Matching a target electron affinity within sheets that contain sulfur

From 11 sheets that contain sulfur, find one with an electron affinity of 6.0 eV, to within 0.1 eV. Candidates are calculated singly with HSE06@PBE in GPAW 26.7.0. All structures come from an earlier relaxation with PBE, a different method.

Earlier calculations give the following values of band gap for the candidates.

| candidate | band gap (eV) |
|---|---|
| SnPS3 | 2.27 |
| HfSnS4 | 1.22 |
| SnS | 1.99 |
| As2S3 | 1.70 |
| Bi2S2O | 1.30 |
| HfS2 | 2.25 |
| HfPtS4 | 1.63 |
| InBiS3 | 2.52 |
| WMo2S6 | 2.26 |
| Ga2S3 | 1.25 |
| SiPS3 | 2.17 |

Guide for the choice: in earlier results for sheets that contain sulfur, the electron affinity is mostly smaller where the band gap is larger.

1. The first candidate is Bi2S2O, with an electron affinity of 4.1 eV.
2. Below the target: a smaller band gap is needed, and HfSnS4, at 1.22 eV, gives 6.0 eV.

Match found. The search is complete after two runs.